We looked for a crystal with an entropy at 298 K of 44.73 J/(K·mol of atoms), within 0.90 J/(K·mol of atoms), among 10 crystals of four elements. Each candidate was calculated in turn with PET-OMAD-S in UPET. The table below lists the volume per atom of the candidates, taken from earlier calculations.

```
candidate   structure  volume per atom (Å³)
ZrHfNi4Si4       Cmmm                13.338
ZnCd2Te2Se       P3m1                30.095
Mg2TiSnO6          R3                10.783
Ba2ZrTiO6       Fm-3m                13.530
AlIn2Cu3O6       C2/m                12.299
Ca6As2PI3        C2/m                29.367
BaCuSF         P4/nmm                18.352
YScTa2O8           P2                12.025
SrCaRu4P4        Cmmm                16.703
AlBSbN            R3m                14.375
```

Earlier results for crystals of four elements had shown that those with a larger volume per atom mostly had a higher entropy at 298 K, and this guided the choice.

1. The first candidate was BaCuSF, whose entropy at 298 K came out at 35.94 J/(K·mol of atoms).
2. The result fell short of the target, and a candidate with a larger volume per atom was chosen, Ca6As2PI3 at 29.367 Å³. This gave 39.28 J/(K·mol of atoms).
3. This was too low, so a crystal with a larger volume per atom was taken next: ZnCd2Te2Se, whose volume per atom was 30.095 Å³. It gave 44.67 J/(K·mol of atoms).

This crystal matched the target, and the search was complete after three runs.